### Search over pressure for a target mean nearest-neighbour distance of Al2In2Sb3As (Imm2)

The target is a mean nearest-neighbour distance of 2.738 Å for Al2In2Sb3As (Imm2), with a tolerance of 0.001 Å. The setting varied is pressure, and each point is calculated with PBEsol in SIESTA 5.4.2. Calculations are available only at 0, 0.5, 1 and 2 GPa.

We start at 0.5 GPa and obtain 2.751 Å. The value so far is too high. Since pressure usually brings the atoms closer together, the next run uses 1 GPa, which gives 2.747 Å.

By a linear estimate, the target lies at about 2.12 GPa. The next run uses 2 GPa, the nearest available, and gives 2.738 Å. With the result this close to 2.738 Å, within the tolerance, no further runs are needed. The search took three runs.